Which pressure gives CdPbTeSe (R3m) a volume per atom of 25.734 Å³, within 0.200 Å³? We address this with PET-OMat-S calculations in UPET 0.3.1. Calculations are available only at 0, 2, 4, 6 and 8 GPa.

We begin with 2 GPa, which gives 28.170 Å³. The result to date is too high. The next step follows from the fact that pressure lowers the volume per atom. Setting 6 GPa gives 26.440 Å³. We draw a straight line through the last two results. It reaches the target at about 7.6 GPa. At 8 GPa, the nearest option, we obtain 25.760 Å³. It matches 25.734 Å³ within the tolerance. The search ends after three runs.

A complete list of runs, in order of execution, follows.

```
pressure (GPa),volume per atom (Å³)
2,28.170
6,26.440
8,25.760
```